The aim is the pressure that brings the shortest interatomic distance of Cu2ZnSnSe4 (I-4) to 2.36 Å, within 0.01 Å. Calculations with PBE in the unnamed code answer this. Runs exist for 0, 3, 7 and 15 GPa and for no other setting.

At 15 GPa, the first run yields 2.29 Å. The current value is too low, and pressure usually brings the atoms closer together. Accordingly, 3 GPa is tried next and yields 2.39 Å. A linear estimate from the last two runs puts the target at about 6.6 GPa. The nearest setting available is 7 GPa, which gives 2.35 Å. This is within tolerance of the target, and the search ends.